There are 12 films with (010) faces that contain tungsten to choose from, and the one wanted has a work function of 4.51 eV, to within 0.03 eV. Its work function is found by calculations with PBE in the unnamed code, done for one candidate after another. The following table shows the mean nearest-neighbour distance of the candidates, which is known from earlier calculations.

| candidate | crystal structure | film | mean nearest-neighbour distance (Å) |
|---|---|---|---|
| W2MoSi6(010) | Fmmm | 11.8 Å | 2.57 |
| W3MoSi8(010) | Cmmm | 7.9 Å | 2.55 |
| TiW2(010) | Cmmm | 13.5 Å | 2.70 |
| Zr3RuW2Si3(010) | – | 12 Å, Si at the surface | 2.60 |
| ZrHfW2Si4(010) | – | 10 Å, Hf at the surface | 2.52 |
| ZrTaW2Si4(010) | – | 10 Å, Ta at the surface | 2.50 |
| NbWMo2(010) | Cmm2 | 6.8 Å | 2.72 |
| TaWMo2(010) | Cmm2 | 6.8 Å | 2.72 |
| Nb2W3(010) | Fmmm | 4.5 Å | 2.65 |
| W2MoN3(010) | Cm | 5.7 Å | 2.09 |
| WMoSi2Ge2(010) | Amm2 | 9.3 Å | 2.56 |
| TiAl4W(010) | Amm2 | 3.9 Å | 2.67 |

The choice of candidates was guided by a trend seen in earlier results for films with (010) faces that contain tungsten: those with a larger mean nearest-neighbour distance mostly have a larger work function. Starting with NbWMo2(010), the work function comes out as 4.69 eV. Since the result is above the target, a crystal with a smaller mean nearest-neighbour distance is chosen next. This is Nb2W3(010), whose mean nearest-neighbour distance is 2.65 Å, and it gives 4.53 eV. This result is close enough to the target of 4.51 eV, so the search ends with this crystal after two runs.